### Finding the strain along [001] under uniaxial stress that gives B2PN (P-4m2) a chosen mean nearest-neighbour distance

The goal is a mean nearest-neighbour distance of 1.7530 Å for B2PN (P-4m2), with a tolerance of 0.0008 Å. We vary the strain along [001] under uniaxial stress and calculate each case with r2SCAN in VASP. The available settings are limited to 0, +1.5, +3 and +4.5 %. Other settings cannot be computed.

The first run, at 0 %, gives 1.7376 Å. Here the result is too low. Since stretching a crystal usually moves its atoms apart, we can tell where to look rather than guess. The next run uses +3 %, and it yields 1.7474 Å. Following the straight line through the last two runs leads to about +4.7 %. So the next run is at +4.5 %, which yields 1.7530 Å. We are now within the tolerance, and the search is complete.